# Which of the crystals of space group R-3m has the wanted mean nearest-neighbour distance

The task is to find which of 11 crystals of space group R-3m has a mean nearest-neighbour distance of 1.9119 Å, within 0.0200 Å. We calculate the mean nearest-neighbour distance for one candidate at a time with PBE in the unnamed code.

We already know the mean atomic mass of all candidates. Here it is:

| candidate | mean atomic mass (u) |
|---|---|
| Pd3GeSn2 | 105 |
| MgZn3Se4 | 67 |
| Li2BrCl | 32 |
| Sc3GaN4 | 33 |
| MgAl2As2 | 46 |
| Ti3WC4 | 47 |
| SrCu4As2 | 70 |
| MgZn3O4 | 36 |
| LaTaP2Br2 | 90 |
| MgZn3S4 | 44 |
| Al2NiB6 | 20 |

Among crystals of space group R-3m, a higher mean atomic mass mostly goes with a larger mean nearest-neighbour distance, according to earlier results. That helps us decide which candidate to try. The search begins with MgZn3O4. Its mean nearest-neighbour distance is 2.1490 Å. That is too high, so we move to a crystal with a lower mean atomic mass: Al2NiB6, at 20 u. It gives 1.9239 Å. With this result, the crystal we were after has been found.